To find the strain along [0001] under uniaxial stress at which Ga3AlAs4 (P3m1) has a mean nearest-neighbour distance of 2.4409 Å within 0.0005 Å, runs at several settings are calculated with LDA in VASP. Calculations are available only at 0, +1.2, +2.4 and +3.6 %.

Starting at 0 %, the result is 2.4310 Å. The value found up to this point is too low. Stretching a crystal usually moves its atoms apart, so the search moves to +2.4 %, where the result is 2.4373 Å. The last two runs, joined by a straight line, point to about +3.8 %. The nearest setting on offer is +3.6 %. It gives 2.4406 Å. This meets the target of 2.4409 Å within the tolerance, which ends the search.